Which of 11 crystals of space group R-3m has a longitudinal speed of sound of 2.339 km/s, within 0.100 km/s? We calculate the longitudinal speed of sound for one candidate at a time with PET-OMat-S in UPET.

For guidance, the table below gives the known mean atomic mass of every candidate.

| candidate | mean atomic mass (u) |
|---|---|
| K2PbBi3 | 152.06 |
| La2Mg17 | 36.37 |
| Zr3TaN4 | 63.83 |
| MnFe3 | 55.62 |
| Sr2PdPt3 | 144.48 |
| Y2ScGaN4 | 43.56 |
| Na3Ag3As2 | 67.80 |
| Co3Rh | 69.93 |
| VAgTe2 | 103.50 |
| Ni3Ru | 69.29 |
| BaCoF6 | 38.78 |

For crystals of space group R-3m, a higher mean atomic mass has mostly gone along with a lower longitudinal speed of sound in earlier results. That trend guides which candidate to try.

1. Starting with Co3Rh, the calculation gives 5.775 km/s.
2. That is too high, so we turn to a crystal with a higher mean atomic mass: K2PbBi3, whose mean atomic mass is 152.06 u. It gives 2.278 km/s.

This is the crystal we were looking for, so the search stops here.